The goal is a minimum direct gap of 0.9 eV, within 0.1 eV, and the candidates are 11 crystals of space group P-4m2. Calculations with G0W0@PBE in VASP are done for one candidate at a time. Before these calculations, the structures were relaxed with PBE. Below is a table of the candidates and their known mean atomic mass.

| candidate | mean atomic mass (u) |
|---|---|
| GaAlN2 | 31.2 |
| AlBAs2 | 46.9 |
| Ga2PN | 46.1 |
| ScAlN2 | 25.0 |
| Ba2Hf2N3F3 | 73.1 |
| Si7Ge | 33.7 |
| Zr2HfSnO8 | 50.6 |
| Cd2TeSe | 107.8 |
| Al2SbP | 51.7 |
| ZrHfSe4 | 97.6 |
| AlGa3P4 | 45.0 |

Earlier results for crystals of space group P-4m2 show that those with a higher mean atomic mass mostly have a smaller minimum direct gap. This guides the choice of candidates.

Starting with Si7Ge, the calculated minimum direct gap is 1.1 eV. This is too high, so the next candidate has a higher mean atomic mass: Ga2PN, whose mean atomic mass is 46.1 u. It gives 1.1 eV. That is too high. A candidate with a higher mean atomic mass is needed, so Zr2HfSnO8 (50.6 u) comes next and gives 3.6 eV. For Zr2HfSnO8, the value moved away from the target rather than toward it. The mean atomic mass is therefore not all that counts, and the search goes on. Since the value is too high, the next choice is Cd2TeSe, with a higher mean atomic mass of 107.8 u. The result is 0.9 eV. This is the crystal the search was looking for.